**Maximum zone-centre phonon frequency without LO shift of crystals of 5 elements: search for a target value**

Calculations with PBE in VASP were made, one candidate at a time, to find which of 12 crystals of 5 elements had a maximum zone-centre phonon frequency without LO shift of 1033 cm⁻¹ within 30 cm⁻¹.

The table below lists the volume per atom of each candidate, taken from earlier calculations.

| candidate | structure | volume per atom (Å³) |
|---|---|---|
| CaLi2MgP2O8 | P-3 | 10.7 |
| CuAg2TeS3Cl | Cm | 23.9 |
| KNaNbVO6 | Pmmm | 11.9 |
| RbSrLaWO6 | F-43m | 16.1 |
| BaSrHfTiO6 | Pmm2 | 13.7 |
| SrLi2MgP2O8 | P-3 | 11.0 |
| BaHfTiSnO6 | F-43m | 13.6 |
| CuAg2TeS3I | Cm | 25.4 |
| CsKPtBr3Cl3 | R3m | 33.1 |
| BaCaYTaO6 | F-43m | 15.0 |
| KLiTaNbO6 | C2 | 14.3 |
| SrZrHfSnO6 | R3m | 14.7 |

The choice was guided by earlier results for crystals of 5 elements, in which a larger volume per atom mostly went with a lower maximum zone-centre phonon frequency without LO shift. For CaLi2MgP2O8, the first candidate, the maximum zone-centre phonon frequency without LO shift came out as 1072 cm⁻¹. Too high, so the search moved to a larger volume per atom, choosing KNaNbVO6 at 11.9 Å³. It gave 812 cm⁻¹. The result was too low. Next came SrLi2MgP2O8, with a smaller volume per atom of 11.0 Å³, which gave 1051 cm⁻¹. That result was within the tolerance, and the search among the crystals ended with this one.